I wanted to find out which of 13 crystals that contain silicon had a volume per atom of 23.0 Å³, within 0.6 Å³. The candidates were calculated one at a time with AM05 in VASP 6.6.1.

For all candidates, the mean atomic mass was already available, as shown in the table.

\begin{tabular}{lrr}
\hline
candidate & structure & mean atomic mass (u) \\
\hline
ZrSiC2 & P6\_3mc & 36 \\
SrSiSb & R3 & 79 \\
Ca2SiO4 & I4/mmm & 25 \\
TiTaVSi6 & P2 & 50 \\
IrRuSi4 & P4/mmm & 68 \\
SiPbAs2 & I-42d & 96 \\
SiC & wurtzite & 20 \\
Sr2SiO4 & I4/mmm & 38 \\
PdPtSi2 & Pmc2\_1 & 89 \\
SiSnAs2 & I-42d & 74 \\
V6SiGe & Pm-3 & 51 \\
HfTi2TaSi4 & Pmmm & 71 \\
HfTiSi2O8 & Cmmm & 34 \\
\hline
\end{tabular}

For crystals that contain silicon, earlier results had shown that a higher mean atomic mass mostly went with a larger volume per atom. The next candidate was chosen with this in mind. The first candidate was SrSiSb, with a calculated volume per atom of 29.3 Å³. This was too high, so a crystal with a lower mean atomic mass was chosen next: V6SiGe, whose mean atomic mass was 51 u. It gave 12.8 Å³. A straight line through the last two results put the target at a mean atomic mass of about 68 u. Of the remaining candidates, IrRuSi4 came closest, with 68 u, and it gave 15.0 Å³. The value was too low. The next candidate therefore had a higher mean atomic mass: SiSnAs2, with 74 u, which gave 23.3 Å³. This was the crystal that was being looked for, so the search ended.